AlGaIn2O6 (Cm): finding the biaxial strain in the (001) plane that gives a chosen volume per atom

We seek the biaxial strain in the (001) plane at which the volume per atom of AlGaIn2O6 (Cm) comes to 11.19 Å³, within 0.03 Å³. Each run is a calculation with PBEsol in VASP 6.6.1. Runs are possible at -1.6, -0.8, 0, +0.8 and +1.6 % and at no other setting.

We begin at 0 %. The result is 11.36 Å³. At this stage the value is too high. Because stretching a crystal usually gives it more volume, the search moves to -1.6 %. The result is 11.07 Å³. The last two runs define a straight line. It meets the target at roughly -0.94 %, so the next run is at -0.8 %. The value is 11.21 Å³. This lies within the tolerance. The search ends here.

All of these runs are collected in the following table. They appear in the order in which they were carried out.

| strain (%) | volume per atom (Å³) |
|---|---|
| 0 | 11.36 |
| -1.6 | 11.07 |
| -0.8 | 11.21 |